**Matching the uniaxial stress of Al3AsPN (P3m1) to a target by changing the strain along [0001] under uniaxial stress**

This section finds the strain along [0001] under uniaxial stress that gives Al3AsPN (P3m1) a uniaxial stress of 1.6 GPa. The tolerance is 0.4 GPa. PBEsol calculations in ABINIT 10.8.3 are used. The available settings are -2.4, -1.2, +1.2 and +2.4 %. No other settings can be run.

The search begins at −1.2 %, which gives −2.3 GPa. The current result is too low. It is known that more stretching needs more tensile stress. This points to +2.4 %, which gives 3.7 GPa. From a straight line through the last two points, the target lies at about +1.1 %. The run at +1.2 % gives 1.7 GPa. That is close enough to 1.6 GPa. No further runs are needed.